**Searching crystals that contain antimony for a given density of states near the Fermi level**

Here's the question. We have 11 crystals that contain antimony. Which one has a density of states near the Fermi level of 0.356 states/eV per atom, within 0.020 states/eV per atom? We calculate the density of states near the Fermi level with PBEsol in VASP, one candidate at a time. We already know the mean nearest-neighbour distance of each candidate from earlier calculations. Here they are.

| candidate | structure | mean nearest-neighbour distance (Å) |
|---|---|---|
| AlInSbN | Pmm2 | 2.1842 |
| AgSnSb3 | Cm | 3.0093 |
| Sc6SnB2Sb | P4/mmm | 2.4842 |
| Ga3SbAs4 | P3m1 | 2.4877 |
| Ga2In2Sb3P | R3m | 2.6227 |
| Mg2CdCu3Sb4 | P-42m | 2.6715 |
| Ag2AuSb3 | Fmm2 | 2.8224 |
| InBiSbAs | R3m | 2.9433 |
| Co3Cu3Sb2 | P4mm | 2.5940 |
| GaSbAs2 | P-4m2 | 2.5495 |
| EuAuSb | P6_3/mmc | 2.9138 |

For crystals that contain antimony, a larger mean nearest-neighbour distance mostly goes with a higher density of states near the Fermi level. That is what earlier results show. So it guides our choice.

For Mg2CdCu3Sb4, the density of states near the Fermi level is 0.402 states/eV per atom. That's our starting point.

The value is too high, so we move to a smaller mean nearest-neighbour distance. We take Co3Cu3Sb2 (2.5940 Å) and get 0.880 states/eV per atom.

The rule of thumb didn't hold for Co3Cu3Sb2. Its result is further from the target. The mean nearest-neighbour distance alone doesn't decide it. We carry on. With the result too high, the next pick was Sc6SnB2Sb, whose mean nearest-neighbour distance was smaller at 2.4842 Å. It gave 0.366 states/eV per atom.

So this is the crystal we were looking for.